The target is a cohesive energy of 3.26 eV/atom, within 0.10 eV/atom. There are 12 crystals with the zinc-blende structure to choose from. Each is calculated in turn with PBEsol in VASP 6.6.1. Before these calculations, the structures had been relaxed with AFQMC.

The following table lists the candidates with their mean atomic mass, known beforehand.

| candidate | mean atomic mass (u) |
|---|---|
| BeTe | 68.3 |
| MgSe | 51.6 |
| ZnTe | 96.5 |
| SnC | 65.4 |
| ZnS | 48.7 |
| ZnSe | 72.2 |
| CdTe | 120.0 |
| BAs | 42.9 |
| InP | 72.9 |
| BeS | 20.5 |
| BeO | 12.5 |
| GaSb | 95.7 |

For crystals with the zinc-blende structure, earlier results link the mean atomic mass and the cohesive energy. A higher mean atomic mass mostly means a lower cohesive energy. The choice of candidates follows this rule.

For SnC, the first candidate, the calculated cohesive energy is 5.16 eV/atom.

The value exceeds the target. CdTe, whose mean atomic mass is higher at 120.0 u, is calculated next. It gives 2.39 eV/atom.

By a linear estimate, the target needs a mean atomic mass of about 102.9 u. Among the remaining crystals, ZnTe is closest at 96.5 u. Its result is 2.60 eV/atom.

Since the value is too low, we move to a lower mean atomic mass. The candidate is InP (72.9 u), which gives 3.53 eV/atom.

This is too high, so the next candidate has a higher mean atomic mass: GaSb, with 95.7 u. It gives 3.20 eV/atom.

The result is close enough to the target of 3.26 eV/atom. This crystal is the answer, found after five runs.